We seek the shear strain ε_xy for which the minimum direct gap of KZnF3 (cubic perovskite) equals 5.43 eV within 0.01 eV. The calculations are done with PBEsol using the unnamed plane-wave code. Only the settings 0, +0.33, +0.67, +1, +1.33 and +2 % were available for the runs.

We begin at 0 %. The result is 5.52 eV.

Since the first setting lies at one end of the range, a result that is too high leaves only one side open. The search moves to +0.33 %. This run gives 5.51 eV.

The target has not yet been reached in this direction. We go on to +1 %. The result is 5.48 eV.

A straight line through the last two runs reaches the target at about +2.12 %. The nearest available setting is +2 %. It gives 5.43 eV.

The tolerance is met, and the search stops after four runs.

For reference, every run from this screening is given below. The rows follow the order of execution.

| strain (%) | minimum direct gap (eV) |
|---|---|
| 0 | 5.52 |
| 0.33 | 5.51 |
| 1 | 5.48 |
| 2 | 5.43 |